The goal is a density of 14.06 g/cm³ for WMo (Cmmm), within 0.04 g/cm³. We vary the biaxial strain in the (010) plane and calculate with PBE in CP2K 2026.2. Calculations are available only at 0, +1.5, +3 and +4.5 %.

Run one uses +4.5 % and gives 13.83 g/cm³.

Because stretching a crystal usually lowers its density, a result that is too low points to +1.5 %. That setting gives 14.30 g/cm³.

A linear estimate from the last two runs gives about +3.0 %. We run at +3 %, the closest setting, and obtain 14.05 g/cm³.

The target is reached within the tolerance. In total, three runs were made.